To find which of 9 crystals of space group P3m1 reaches a volume per atom of 20.789 Å³ within 0.300 Å³, candidates are calculated in turn with LDA in SIESTA 5.4.2.

The following table lists the candidates together with their known mean atomic mass.

\begin{tabular}{lr}
\hline
candidate & mean atomic mass (u) \\
\hline
Zr2HfVTe8 & 119.39 \\
W3MoTe2Se6 & 114.71 \\
WSnTe3Se & 127.39 \\
ReMoSe2S2 & 84.04 \\
Mo2TeSe3 & 92.74 \\
TaWSeS3 & 89.99 \\
Nb3VC2 & 58.95 \\
SnPbCO & 88.48 \\
Hf4Ge3Sn2C3 & 100.44 \\
\hline
\end{tabular}

Earlier results for crystals of space group P3m1 show that those with a higher mean atomic mass mostly have a larger volume per atom. This trend guides the choice of the next candidate. For TaWSeS3, the first candidate, the result is 18.241 Å³. Since the last result is too low, Hf4Ge3Sn2C3 is chosen next for its higher mean atomic mass of 100.44 u. The calculation gives 19.223 Å³. A straight line through the last two results puts the target at a mean atomic mass of about 117.10 u. Of the crystals left, Zr2HfVTe8 comes nearest (119.39 u), and it gives 26.949 Å³. To bring the value down toward the target, we move to a lower mean atomic mass with W3MoTe2Se6, whose mean atomic mass is 114.71 u. Its result is 20.634 Å³. The value of 20.634 Å³ for W3MoTe2Se6 satisfies the target of 20.789 Å³, and the search is complete after four runs.